## Finding the biaxial strain in the (001) plane that gives NaAg2 (cubic Laves) a chosen density

The aim is to find the biaxial strain in the (001) plane at which NaAg2 (cubic Laves) has a density of 6.46 g/cm³, within 0.01 g/cm³. The runs use PBEsol in the unnamed code. Runs can be made at 0, +0.5, +1 and +1.5 % only.

A first calculation at 0 % yields 6.55 g/cm³.

So far the value was too high. The search moved to +0.5 % because stretching a crystal usually lowers its density. This run gave 6.52 g/cm³.

The last two runs define a straight line. It meets the target at about +1.50 %. The next run is at +1.5 %, the nearest setting. The result is 6.46 g/cm³.

The result lies within the tolerance. No further runs were needed.